### Finding the biaxial strain in the (001) plane that gives NbReSi2Ge2 (Cm) a chosen volume per atom

The question is which biaxial strain in the (001) plane gives NbReSi2Ge2 (Cm) a volume per atom of 14.395 Å³, with a tolerance of 0.020 Å³. Runs with MACE-MPA-0 in MACE settle it. The setting must come from the list -1, -0.5, 0, +0.5 and +1 %, as these are the only values at which a run is possible.

The first run, at 0 %, gives 14.492 Å³. So far the value is too high. Given that stretching a crystal usually gives it more volume, the search turns to -1 %, where the calculation yields 14.309 Å³. A linear estimate from the last two runs places the target near -0.53 %. We run at -0.5 %, the closest available setting, and obtain 14.400 Å³. The result is close enough to the target of 14.395 Å³, so no further run is needed.